The question here is at which share of Ni replaced by Ag the lattice parameter a of AlNi (CsCl type) reaches 2.8612 Å, within 0.0200 Å, and we answer it with r2SCAN+rVV10 calculations in the unnamed plane-wave code. The calculations can only be carried out at 0, 25, 50, 87.5 and 100 %, so the answer has to come from among these settings.

Starting from 87.5 %, the result is 3.1383 Å. Because the result is too high and the trend is not yet known, a second calculation follows at 50 %, with 3.0165 Å. From a straight line through the previous two points, the target should lie at roughly 2 %. Running at the nearest setting, 0 %, gives 2.8567 Å. This meets the tolerance, and the search is finished.